Which of the crystals that contain nitrogen has the wanted minimum direct gap

We look among 15 crystals that contain nitrogen for one with a minimum direct gap of 0.77 eV, within 0.10 eV. Each candidate is calculated separately with WC in SIESTA 5.4.2.

For each candidate we already have the mean atomic mass, which is shown here.

| candidate | structure | mean atomic mass (u) |
|---|---|---|
| AlN | P6_3/mmc | 20.49 |
| ScInN2 | P4/mmm | 46.95 |
| Sc2InN3 | I4/mmm | 41.13 |
| GaAl3N4 | Pmm2 | 25.84 |
| GaN | R-3m | 41.87 |
| AlN | wurtzite | 20.49 |
| GaAlN2 | P-4m2 | 31.18 |
| Ta3N5 | Cmcm | 76.61 |
| Y2Si3N4O3 | P-42_1m | 30.51 |
| Sc2GaN3 | Immm | 33.61 |
| CaMgHN | I-4m2 | 19.85 |
| ScAlIn2N4 | Cm | 44.70 |
| Ge2SiN4 | I-42d | 32.77 |
| Hf2N2O | I4/mmm | 80.20 |
| CuBiNF | P3m1 | 76.38 |

Among crystals that contain nitrogen, a higher mean atomic mass has so far mostly gone with a smaller minimum direct gap. This guides the choice of the next candidate.

The first candidate is Sc2GaN3, and its minimum direct gap comes out as 1.68 eV.

The value exceeds the target. Next is ScInN2, with a higher mean atomic mass, namely 46.95 u. The calculation gives 0.71 eV.

The search ends here, since this is the crystal we wanted.